This section concerns the volume per atom needed for the pressure of Te (fcc) to reach 6.2 GPa, within a tolerance of 0.8 GPa. I ran PBEsol calculations in the unnamed code at successive settings. Calculations can be carried out only at the following settings: 23.608, 24.681, 27.901 and 30.047 Å³.

My first run used 27.901 Å³ and gave a value of -2.4 GPa. Given that a smaller volume means a higher pressure, and that the value so far was too low, the appropriate next setting was 23.608 Å³. At this setting I found 10.7 GPa.

A linear estimate from the last two runs places the target near 25.1 Å³. I therefore ran at 24.681 Å³, the closest setting available, and obtained 6.2 GPa. The result agrees with the target within the tolerance, and the search was complete after three runs.